**Which of the crystals that contain molybdenum has the wanted formation energy**

We look for a crystal with a formation energy of −0.38 eV/atom, allowing 0.03 eV/atom. There are 12 candidates, all crystals that contain molybdenum. The calculations use RPA@r2SCAN in VASP, one candidate at a time. Before these calculations, the structures were relaxed with r2SCAN.

The mean atomic mass of each candidate is already known:

```
candidate  structure  mean atomic mass (u)
MoB2            R-3m                    39
MoP2          Cmc2_1                    53
AgPtMo2         Pmm2                   124
VMoGe4          Cmmm                    73
VMo7C4          P3m1                    64
MoSi2         P6_222                    51
TiTaIrMo       F-43m                   129
TaMoN2         P-6m2                    76
AlMoO4          Cmmm                    31
Au4Mo           I4/m                   177
Nb2Co3Mo        R-3m                    76
NbRu4Mo         C2/m                    99
```

Earlier results for crystals that contain molybdenum help here. In these, the formation energy is mostly higher when the mean atomic mass is higher.

The calculation for MoB2 comes first. It gives a formation energy of −0.43 eV/atom.

That is too low. So a crystal with a higher mean atomic mass is next: MoSi2, with 51 u. It gives −0.40 eV/atom.

This is the crystal we were looking for.